In this example, the question is which of 8 nitrogen-doped crystals that contain sulfur has a change in volume per atom of −3.086 %, within 0.060 %. We calculate the change in volume per atom for one candidate at a time, using PET-OMAD-S in UPET 0.3.1. Before we start, let's look at the distance to the site's neighbours of each candidate, as found in earlier calculations.

| candidate | crystal structure | defect | mean distance to neighbours (Å) |
|---|---|---|---|
| ZnS | zinc blende | N-doped, cell of 32 atoms | 1.944 |
| Zr4Al2CS | P-3m1 | N-doped, cell of 32 atoms | 2.285 |
| CdCu2SnS4 | I-42m | N-doped, cell of 32 atoms | 2.027 |
| Cu3AsS4 | Pmn2_1 | N-doped, cell of 32 atoms | 1.917 |
| Rh3Pb2S2 | R-3m | N-doped, cell of 28 atoms | 2.001 |
| Cu2GeTeS2 | Imm2 | N-doped, cell of 30 atoms | 1.903 |
| Cu2GeSe2S | Cmc2_1 | N-doped, cell of 36 atoms | 1.934 |
| CdS | zinc blende | N-doped, cell of 32 atoms | 2.153 |

Earlier results for nitrogen-doped crystals that contain sulfur show that those with a larger distance to the site's neighbours mostly have a larger change in volume per atom. We can use this to guide the choice.

As a first try, N-doped Cu2GeTeS2 gives −3.269 %. That falls short, so the next candidate is N-doped Cu2GeSe2S, with a larger distance to the site's neighbours of 1.934 Å. Its result is −3.125 %. Here N-doped Cu2GeSe2S reaches −3.125 % and meets the target. In total, two runs were needed.